## Searching crystals of space group Immm for a target formation energy

In this example we had 13 crystals of space group Immm and wanted to find one with a formation energy of -2.344 eV/atom, within 0.100 eV/atom. We calculated the formation energy with PBEsol in VASP, one candidate at a time. We already had the mean atomic mass of all candidates, as shown in the table below.

| candidate | mean atomic mass (u) |
|---|---|
| BaS2 | 67 |
| ZrTi2O6 | 31 |
| AlCo2Rh | 62 |
| TaNbS5 | 62 |
| WMoSi2O8 | 39 |
| CoRu3 | 91 |
| CrGe2Se3 | 72 |
| Au4Pt | 197 |
| Cs3HF2 | 73 |
| Co2Ni2Cu | 60 |
| Sr2CuS3 | 56 |
| ZrGe3O8 | 36 |
| HfNb2CN2 | 67 |

We used a trend seen in earlier results for crystals of space group Immm: those with a higher mean atomic mass mostly had a higher formation energy. This guided which candidate we picked.

Our first calculation was for Cs3HF2, which gave -1.846 eV/atom. We were above the target. Following the rule of thumb, we tried Co2Ni2Cu, whose mean atomic mass of 60 u is lower. The result was 0.040 eV/atom. The calculation for Co2Ni2Cu moved away from the target. This went against the rule of thumb, so the mean atomic mass did not tell the whole story. The search continued. Since the value was too high, the next candidate needed a lower mean atomic mass. We took ZrTi2O6 (31 u), which gave -3.089 eV/atom. A straight line through the last two results put the target at a mean atomic mass of about 38 u. Of the candidates left, WMoSi2O8 came nearest (39 u), and it gave -2.347 eV/atom. That was close enough, and we had found the crystal we were after.